## The pressure at which Zn3Cd2Te4Se (R3m) reaches a target minimum direct gap

The aim is to find the pressure that brings the minimum direct gap of Zn3Cd2Te4Se (R3m) to 1.68 eV within 0.01 eV. We calculate this with B3LYP in VASP 6.6.1. All crystal structures are relaxed beforehand with r2SCAN. We compute this quantity only at 0, 0.5, 1, 1.5 and 2 GPa.

The first run, at 0 GPa, gives 1.62 eV. The search starts at one end of the range, where the value turns out too low. The remaining settings all lie on one side, and the run with 0.5 GPa returns 1.65 eV. Drawing a straight line through the two latest results places the target at about 1.00 GPa. At the nearest setting, 1 GPa, we find 1.68 eV. This run satisfies the tolerance and completes the search.

The runs appear below in the sequence in which we performed them.

```
pressure (GPa)  minimum direct gap (eV)
0                                  1.62
0.5                                1.65
1                                  1.68
```